Which of 9 crystals that contain gallium had a minimum direct gap of 1.960 eV, within 0.070 eV? To find out, we calculated the minimum direct gap of one candidate at a time, using PBE0@PBE in GPAW 26.7.0. The structures used here came from an earlier relaxation with PBE. We already had the mean atomic mass of all candidates, as shown in the table below.

| candidate | mean atomic mass (u) |
|---|---|
| Al2GaInN4 (Cm) | 37 |
| Al2GaP3 (Imm2) | 36 |
| AlGa2InAs4 (Cm) | 73 |
| Al3Ga2BN6 (P3m1) | 26 |
| Al2GaP3 (P3m1) | 36 |
| AlGa3AsP3 (Amm2) | 50 |
| GaInO3 (R32) | 47 |
| Al2Ga3InN6 (P3m1) | 38 |
| Ga2AsP (R3m) | 61 |

Our choice was guided by earlier results for crystals that contain gallium. In those, a higher mean atomic mass had mostly come with a smaller minimum direct gap.

The first candidate was GaInO3, and its minimum direct gap came out as 3.759 eV.

Too high. We moved to a crystal with a higher mean atomic mass and chose AlGa2InAs4, at 73 u. Its result was 1.411 eV.

The result was below the target. We therefore picked Ga2AsP, with a lower mean atomic mass of 61 u, and got 2.131 eV.

This search did not find a crystal, and it is worth seeing why it stopped. The results so far, read through the search rule, placed the wanted mean atomic mass between 61 u and 73 u, and no untried candidate lay in that range. The closest one was Ga2AsP, with 2.131 eV. In total the search took three runs.